## Which of the crystals of four elements has the required effective electron mass?

We are given 11 crystals of four elements and wish to find one whose effective electron mass lies within 0.02 mₑ of 0.40 mₑ. The effective electron mass is computed for a single candidate at a time, with SCAN+rVV10 in VASP.

We begin with the minimum direct gap of each candidate, known from previous calculations and set out below.

```json
[
  {"candidate": "AlGaTlP3", "structure": "P3m1", "minimum direct gap (eV)": 0.837},
  {"candidate": "Mg2GeSnO6", "structure": "C2/m", "minimum direct gap (eV)": 3.109},
  {"candidate": "AlGaPN", "structure": "Pmc2_1", "minimum direct gap (eV)": 0.639},
  {"candidate": "SrCaSn2O6", "structure": "P4/mmm", "minimum direct gap (eV)": 2.431},
  {"candidate": "LaTaSn2O6", "structure": "Fm-3m", "minimum direct gap (eV)": 1.496},
  {"candidate": "TaPb2BiO6", "structure": "Pmm2", "minimum direct gap (eV)": 1.761},
  {"candidate": "Zn2SiSnP4", "structure": "I-4", "minimum direct gap (eV)": 1.711},
  {"candidate": "Al3CuP2Te2", "structure": "P-4m2", "minimum direct gap (eV)": 0.794},
  {"candidate": "Ga4SbAs2P", "structure": "P-42m", "minimum direct gap (eV)": 0.362},
  {"candidate": "GaWBiO6", "structure": "P312", "minimum direct gap (eV)": 2.001},
  {"candidate": "Cd2HgSeS2", "structure": "Imm2", "minimum direct gap (eV)": 0.542}
]
```

In earlier results for crystals of four elements, those with a larger minimum direct gap have mostly had a larger effective electron mass, so we choose candidates with this in mind.

Take AlGaPN first. Its calculated effective electron mass is 0.28 mₑ. Since the value is too low, we choose AlGaTlP3, with a larger minimum direct gap of 0.837 eV, and obtain 0.10 mₑ. This result for AlGaTlP3 runs against the rule of thumb, showing that other things besides the minimum direct gap matter. The search continues. To bring the value up, we move to GaWBiO6, whose minimum direct gap of 2.001 eV is larger. Its result is 0.71 mₑ. Drawing a straight line through the two most recent results, we expect the target near a minimum direct gap of 1.409 eV. The closest remaining candidate is LaTaSn2O6, at 1.496 eV, which yields 0.28 mₑ. From a linear estimate, a minimum direct gap of about 1.637 eV should hit the target. Of the remaining crystals, Zn2SiSnP4 is closest at 1.711 eV, and its result is 0.40 mₑ. This crystal is therefore the one we wanted, found after five runs.